The thickness of a film with (100) faces at which the ionisation energy of AlGa4N5 (I-4) reaches 5.77 eV, within 0.01 eV, is sought. It is determined by calculations with PBEsol in Quantum ESPRESSO. The available settings are restricted to 3.5, 7.1, 10.6 and 14.1 Å.

Starting at 14.1 Å, the calculation yields 5.81 eV. The first run was made at an extreme of the available settings, and the value obtained was too high. Only the settings on one side therefore remain, and 7.1 Å is taken next. It gives 5.77 eV. Agreement with the target within the tolerance is reached, and the search is closed, two runs having been made.